The biaxial strain in the (0001) plane at which the band gap of AlSb (wurtzite) reaches 0.966 eV, within 0.020 eV, is sought. It is determined by calculations with r2SCAN in VASP 6.6.1. No settings other than 0, +0.8, +1.6 and +2.4 % are available for runs.

The first run, at 0 %, gives 1.378 eV. At the outermost setting used in the first run, the value came out too high, which leaves only the settings on one side. Of these, +0.8 % is taken next and gives 1.257 eV. A straight line through the last two runs reaches the target at about +2.72 %. The nearest available setting, +2.4 %, gives 0.959 eV. The result agrees with the target, 0.966 eV, to within the tolerance. The search is therefore stopped.